We look for a crystal with an effective hole mass of 0.43 mₑ, allowing 0.03 mₑ. There are 13 candidates, all crystals of space group I-42m that contain selenium. The calculations use r2SCAN in the unnamed plane-wave code, one candidate at a time.

Earlier calculations give the band gap of each candidate. The table lists them.

| candidate | band gap (eV) |
|---|---|
| MgAg2SnSe4 | 0.468 |
| MgCu2SiSe4 | 1.239 |
| Mg2GaCuSe4 | 1.431 |
| Mg2AlAgSe4 | 2.379 |
| BaNa2SiSe4 | 2.669 |
| MgCd2HgSe4 | 1.123 |
| AlCd2AuSe4 | 0.683 |
| Zn4TeSe2S | 1.884 |
| LiAlCd2Se4 | 2.208 |
| ZrHf2SnSe8 | 0.759 |
| Ga4GeSb2Se | 0.327 |
| Al4GeSb2Se | 1.105 |
| GaCd2AgSe4 | 0.886 |

Earlier results for crystals of space group I-42m that contain selenium show that a larger band gap mostly goes with a larger effective hole mass. We use this to choose.

GaCd2AgSe4 is calculated first. Its effective hole mass is 0.28 mₑ.

This is too low, so we need a larger band gap. MgCd2HgSe4 has 1.123 eV. Its result is 0.28 mₑ.

Below the target. The next candidate, Mg2GaCuSe4, has a larger band gap of 1.431 eV. It gives 0.65 mₑ.

Draw a straight line through the last two results. It meets the target at a band gap of about 1.248 eV. So we try MgCu2SiSe4, whose band gap is 1.239 eV. It gives 0.44 mₑ.

This is the crystal we were looking for.